This memo tracks a search over 15 crystals that contain cobalt. Target density: 9.89 g/cm³, within 0.40 g/cm³. Runs use PET-OMat-S in UPET 0.3.1, one crystal at a time. The search starts from the known mean atomic mass of each crystal, listed here.

| candidate | structure | mean atomic mass (u) |
|---|---|---|
| CoNiPd | I4mm | 74.7 |
| Co3Ni2Ru3 | Pmm2 | 74.7 |
| CoPd3Ge2 | Amm2 | 87.2 |
| La2In8Co | P4/mmm | 114.1 |
| V2Co4SiGe3 | Amm2 | 58.4 |
| MgCd3Co2O6 | P31m | 47.9 |
| ZnCo4CuS8 | F-43m | 44.4 |
| Fe2CoNi | P4mm | 57.3 |
| Co3NiSi8 | Pmmm | 38.3 |
| CoIr2Ru3 | P-3m1 | 124.4 |
| Fe2CoNi5 | P4/mmm | 58.0 |
| Al4CoNi2Rh | Fmm2 | 48.4 |
| AlCo2Si | P2_1 | 43.2 |
| CoNiSi4 | C2/m | 38.3 |
| CoPt | P4/mmm | 127.0 |

Guide for the choice: among crystals that contain cobalt, a higher mean atomic mass has mostly come with a higher density in earlier results. We start with CoNiSi4. Result: 4.92 g/cm³. The result is below target. We move to a higher mean atomic mass and pick CoPd3Ge2 (87.2 u). Result: 9.56 g/cm³. This is the crystal that was looked for. The search ends after two runs.